We searched for the strain along [0001] under uniaxial stress that brought the transverse strain of Zr2HfNbN4 (R3m) to 0.209 %, within 0.050 %, using r2SCAN calculations in VASP 6.6.1. Calculations were possible only at -1.5, -0.75, +0.75 and +1.5 %, so the search was restricted to these settings.

Starting at −1.5 %, the calculation returned 0.472 %. The next setting followed from physics: a crystal that is stretched in one direction usually shrinks across it. As the value was too high, we ran +0.75 %, which gave −0.235 %. The last two runs, joined by a straight line, pointed to about −0.66 %. The next run was therefore made at −0.75 %, the nearest available setting, and gave 0.232 %. With this result inside the tolerance, the search was complete after three runs.